Dependence of the mean nearest-neighbour distance of NbP (I4_1md) on the pressure

At what pressure does the mean nearest-neighbour distance of NbP (I4_1md) come to 2.479 Å, within 0.002 Å? To find out, calculations were run with LDA in GPAW. Calculations are available only at the settings 0, 3, 6 and 12 GPa.

At 0 GPa, the first calculation yields 2.503 Å. It is established that pressure usually brings the atoms closer together. Since the value so far is too high, the search moved to 3 GPa, where the calculation gave 2.491 Å.

The last two results, joined by a straight line, point to about 6.0 GPa. Since the nearest available setting is 6 GPa, the next run is made there. It gives 2.480 Å. This meets the target of 2.479 Å within the tolerance, and the search concludes after three runs.